Calculations with PBE in VASP 6.6.1 are used to find a suitable strain along [001] under uniaxial stress for FeNi (C2/m). The target is a uniaxial stress of 3.478 GPa. The tolerance is 0.400 GPa. Runs are possible only at the following settings: -1.6, -0.8, +0.8 and +1.6 %.

The search starts at -1.6 %. The result is -3.911 GPa. The value so far is too low. Since more stretching needs more tensile stress, the next setting is taken from the side this points to. That setting is +0.8 %. It gives 1.881 GPa. Fitting a straight line to the last two runs gives an estimate of +1.46 %. The run is made at +1.6 %, the nearest available setting. The result is 3.701 GPa. This value lies within the tolerance. The search is complete after three runs.